### Selecting from crystals of space group Pm by Young's modulus

Among 8 crystals of space group Pm, we look for a Young's modulus of 89 GPa, give or take 6 GPa. The candidates are calculated one after another using PET-OMAD-S in UPET.

The table below lists the mean nearest-neighbour distance for every candidate, taken from earlier calculations.

```
candidate      mean nearest-neighbour distance (Å)
Al2Ga2InAs3P2                                2.416
GaAl3As4                                     2.455
AlGaIn2Sb3As                                 2.632
ZrNb2PdSi4                                   2.508
ScHfTi2Si4                                   2.510
Al3In3Sb5As                                  2.653
TiRuW2O8                                     1.929
Pd4SiGe3                                     2.474
```

We let earlier results for crystals of space group Pm guide the choice. In those, the ones with a larger mean nearest-neighbour distance mostly have a lower Young's modulus.

First up is TiRuW2O8. Its Young's modulus is 265 GPa. We need to come down, so we try a larger mean nearest-neighbour distance: GaAl3As4 at 2.455 Å, which gives 91 GPa. This crystal is the one we were looking for, and the search stops here.